**Films with (100) faces: screening by ionisation energy**

Target: an ionisation energy of 5.93 eV (within 0.05 eV) among 10 films with (100) faces. Candidates are calculated one at a time with PBE using VASP. The following values of band gap come from earlier calculations on the candidates.

| candidate | crystal structure | film | band gap (eV) |
|---|---|---|---|
| GaPO4(100) | I-4 | 7.5 Å | 3.0 |
| Ga3SbAsP(100) | Imm2 | 4.1 Å | 0.8 |
| Li3PSe4(100) | I-42m | 6.0 Å | 1.9 |
| Zn2CdS3(100) | I-4m2 | 7.9 Å | 2.0 |
| MgBe2Pb2S5(100) | C2/m | 12.9 Å | 0.9 |
| GaInTeSe(100) | C2 | 12.7 Å | 0.8 |
| ZnO(100) | P4_2/mnm | 5.6 Å | 1.4 |
| Si2Ge(100) | C2/m | 11.8 Å, H-capped | 1.0 |
| Ag2S(100) | Cmcm | 6.9 Å | 1.4 |
| Si3Ge2Sn(100) | Imm2 | 8.1 Å, H-capped | 0.9 |

Among films with (100) faces, a larger band gap has mostly gone with a higher ionisation energy in earlier results. The choice of the next candidate relies on this, within films with (100) faces only.

1. A first calculation for Li3PSe4(100) yields 5.22 eV.
2. Too low: the search moves to a larger band gap, choosing Zn2CdS3(100) (2.0 eV). The result is 5.96 eV.

This crystal is the one that was looked for. No further candidates are checked.